We wanted to find the pressure at which the volume per atom of WMoO5 (I4mm) came to 16.80 Å³, within 0.20 Å³, and answered this with PET-OMAD-S calculations in UPET. Only 0, 5, 10, 15 and 20 GPa were open to calculation, so the answer had to be chosen from among these values.

The search started with a run at 0 GPa, which gave 17.47 Å³.

The result so far was too high. Since pressure lowers the volume per atom, the next run used 5 GPa, which gave 16.84 Å³.

The run at 5 GPa gave 16.84 Å³, which was within the tolerance, so the search ended there.